The volume per atom of ZnS (R3m) should come to 19.10 Å³, give or take 0.02 Å³. We vary the strain along [1-100] under uniaxial stress and compute the volume per atom with PET-OMAD-S in UPET. We can only run the calculations at -4.5, -3, -1.5 and 0 %.

Starting at 0 % yields 19.23 Å³.

The current value is too high, and stretching a crystal usually gives it more volume. We therefore try -1.5 % and get 19.11 Å³. The result meets the tolerance. We stop here.